The exercise asked which of 15 crystals of three elements had a band gap of 3.857 eV, within 0.100 eV. The band gap was calculated with r2SCANh in the unnamed code, one candidate at a time. Before these calculations, the crystal structures had been relaxed with PBEsol. For every candidate, the mean atomic mass had been known beforehand. The table below gave it.

| candidate | structure | mean atomic mass (u) |
|---|---|---|
| ZnCr2O4 | spinel | 33.3 |
| MgZnO2 | C2/m | 30.4 |
| MnCoF4 | Cmmm | 31.6 |
| MgCdTe2 | I-42d | 98.0 |
| GaInN2 | P3m1 | 53.1 |
| HfSiO4 | Cmmm | 45.1 |
| Al3As2P | P3m1 | 43.6 |
| CdMoF6 | R-3 | 40.3 |
| LuGaO3 | R3 | 58.5 |
| SnSiO4 | Cmmm | 35.1 |
| GaInO3 | R3c | 46.5 |
| Zn4Se3S | R3m | 66.3 |
| YScO3 | R-3c | 36.4 |
| ScPdSb | half-Heusler | 91.0 |
| Zn3SnO4 | Cm | 47.4 |

For crystals of three elements, earlier results indicated that a higher mean atomic mass mostly went with a smaller band gap. We used this to choose among the candidates.

For the first candidate, MgCdTe2, the calculation gave 2.686 eV. The last value fell short of the target, so ScPdSb, with its lower mean atomic mass of 91.0 u, was calculated next, giving 0.656 eV. The rule of thumb failed for ScPdSb, whose result moved away from the target. Since mean atomic mass evidently did not settle the matter alone, we carried on. Since the value was below the target, the search moved to a lower mean atomic mass with CdMoF6, at 40.3 u, which gave 1.729 eV. The value lay below the target, so the search moved to a lower mean atomic mass. For MnCoF4, with 31.6 u, the calculation gave 3.384 eV. The last value fell short of the target, so MgZnO2, with its lower mean atomic mass of 30.4 u, was calculated next, giving 3.875 eV. With the value inside the tolerance around the target of 3.857 eV, this crystal was the answer, found after five runs.